Screening crystals of space group Cc for a crystal with a given band gap

The task is to find, among 8 crystals of space group Cc, one whose band gap is 1.570 eV, within 0.200 eV. Candidates are calculated one after another with PBE in VASP.

For each candidate, the mean nearest-neighbour distance from earlier calculations is listed here.

```
candidate	mean nearest-neighbour distance (Å)
SiO2	1.621
Hf3RuN2	2.167
GaP3O9	1.557
InP3O9	1.572
AlP3O9	1.547
Ga2PbO4	1.926
AlGa2Sb3	2.691
NbAlBi	2.820
```

For crystals of space group Cc, earlier results show that the band gap is mostly smaller where the mean nearest-neighbour distance is larger. We let this guide the search. First up is GaP3O9, which gives 4.815 eV. That result is too high, so a crystal with a larger mean nearest-neighbour distance comes next: Ga2PbO4, whose mean nearest-neighbour distance is 1.926 Å. It gives 3.446 eV. The last value is too high. A larger mean nearest-neighbour distance points to Hf3RuN2, at 2.167 Å, which gives 0.000 eV. The search comes up empty this time. Every result so far, together with the rule we followed, points to a mean nearest-neighbour distance between 1.926 Å and 2.167 Å for the wanted crystal. Yet no untried candidate has a value in that window. Hf3RuN2 came closest, with 0.000 eV.